## Dependence of the strain normal to the plane of VN (NiAs type) on biaxial strain in the (0001) plane

The question addressed is at which biaxial strain in the (0001) plane the strain normal to the plane of VN (NiAs type) comes to -0.51 %, within 0.05 %. It is answered with PBEsol calculations in VASP. Calculations can be carried out at -1, -0.5, +0.5 and +1 % and at no other settings.

The search is started at -1 %, where 0.47 % is obtained. Because a crystal that is stretched in a plane usually gets thinner across it, and the value so far is too high, the search was moved to +0.5 %. A value of -0.24 % was found.

From a straight line through the two most recent results, the target is expected near +1.07 %. At +1 %, the closest available setting, -0.48 % is obtained. This is within the tolerance, and the search ends after three runs.

A complete list of the runs, in the order in which they were carried out, is given below.

| strain (%) | normal strain (%) |
|---|---|
| -1 | 0.47 |
| 0.5 | -0.24 |
| 1 | -0.48 |